# Finding a crystal with a chosen volume per atom among crystals that contain beryllium

The target is a volume per atom of 19.150 Å³, within 0.600 Å³. The candidates are 11 crystals that contain beryllium. One candidate at a time is calculated with HSE06 in VASP 6.6.1. For each candidate, the mean atomic mass is known in advance:

| candidate | mean atomic mass (u) |
|---|---|
| ZnBePbSe3 (P3m1) | 86.4 |
| Be2GaCuS4 (I-42m) | 34.9 |
| BeO (wurtzite) | 12.5 |
| ZnBeGaCuS4 (I-4) | 42.0 |
| BeO (rock salt) | 12.5 |
| NaBeP (P6_3/mmc) | 21.0 |
| Be2SiSnAs4 (I-4) | 58.1 |
| ZnBeGeSnP4 (Aem2) | 48.7 |
| BeO (zinc blende) | 12.5 |
| Be2SiSnSbAs3 (P1) | 63.9 |
| BeAg2SiS4 (P1) | 47.6 |

Among crystals that contain beryllium, a higher mean atomic mass mostly goes with a larger volume per atom. This rule comes from earlier results. It is used to pick the next candidate.

First, ZnBeGaCuS4 is calculated. It gives 17.850 Å³. The value is too low. The search moves to a higher mean atomic mass. For BeAg2SiS4, with 47.6 u, the result is 19.302 Å³. This crystal meets the target of 19.150 Å³. The search ends here.